Calculations with PBE+D3(BJ) in VASP 6.6.1 were run for SrHgPBr (Pmm2) to find the strain along [010] under uniaxial stress giving a minimum direct gap of 0.869 eV, within 0.006 eV. Only the settings -2, -1, 0, +1 and +2 % were accessible to the calculations.

The first run, at −1 %, gave 0.963 eV.

The value was above the target. Since a single run gave no direction, we tried +1 % next, which gave 0.884 eV.

Since the last step had not gone far enough, the next run was at +2 %. The result was 0.855 eV.

The results for +1 % and +2 % lay on opposite sides of 0.869 eV, and these two settings are next to each other in the list, so no further setting was left to try. Neither result was within the tolerance. The closest was +2 %, giving 0.855 eV, and a straight-line estimate between them came to about +1.5 %.